**Search among films with (010) faces for a target ionisation energy**

Among 10 films with (010) faces, one with an ionisation energy of 6.1 eV (tolerance 0.1 eV) is sought. Candidates are calculated one by one using LDA in VASP.

For each candidate, the band gap from earlier calculations is as follows.

\begin{tabular}{lrrr}
\hline
candidate & crystal structure & film & band gap (eV) \\
\hline
TiO2(010) & Pnma & 7.4 Å & 3.3 \\
CsPbBr3(010) & Pnma & 9.0 Å & 3.0 \\
Li3Zn2SbO6(010) & C2/m & 13.4 Å & 2.5 \\
Si2N2O(010) & Cmc2\_1 & 11.0 Å & 3.1 \\
Na2SO4(010) & Fddd & 9.5 Å & 4.7 \\
HfSnS3(010) & Pnma & 7.4 Å & 1.5 \\
MgZn2SeS2(010) & – & 12 Å, Se at the surface & 2.1 \\
AlGa2In2As5(010) & Cm & 6.1 Å & 0.2 \\
LaYSc2O6(010) & Cm & 6.8 Å & 2.7 \\
YTaO4(010) & P2/c & 10.7 Å & 4.2 \\
\hline
\end{tabular}

The choice of candidates follows a trend seen earlier for films with (010) faces. Where the band gap is larger, the ionisation energy is mostly higher as well.

The first candidate is Li3Zn2SbO6(010). Its ionisation energy comes out as 5.9 eV. This is too low, so a crystal with a larger band gap is next: LaYSc2O6(010), with 2.7 eV. It gives 4.7 eV. The result for LaYSc2O6(010) moved away from the target, against the rule of thumb. Band gap is therefore not the only factor. The search continues. Since the result is below target, YTaO4(010) is chosen for its larger band gap of 4.2 eV. It gives 7.9 eV. By a linear estimate the target corresponds to a band gap of about 3.4 eV. The nearest remaining candidate, TiO2(010) (3.3 eV), gives 8.0 eV. TiO2(010) deviates from the expected trend: its value moved away from the target. Band gap alone does not determine the outcome. Continuing. Since the result is above target, CsPbBr3(010) is chosen for its smaller band gap of 3.0 eV. It gives 6.0 eV. The value agrees with 6.1 eV within tolerance, which identifies this crystal as the one being searched for.